At which strain along [0001] under uniaxial stress does the density of ScInN2 (R-3m) reach 6.668 g/cm³, within 0.009 g/cm³? Calculations with r2SCAN in the unnamed plane-wave code answer this. Each candidate setting must come from this list: -4.5, -3, -1.5 and 0 %.

We start at 0 % and obtain 6.499 g/cm³. The current value is too low. It is known that stretching a crystal usually lowers its density, so the search shifts to -3 % and finds 6.617 g/cm³.

Fitting a straight line to the last two runs, we expect the target at about -4.3 %. The run at -4.5 %, the nearest setting, returns 6.673 g/cm³. That meets the target of 6.668 g/cm³ within the tolerance, so no further runs are needed.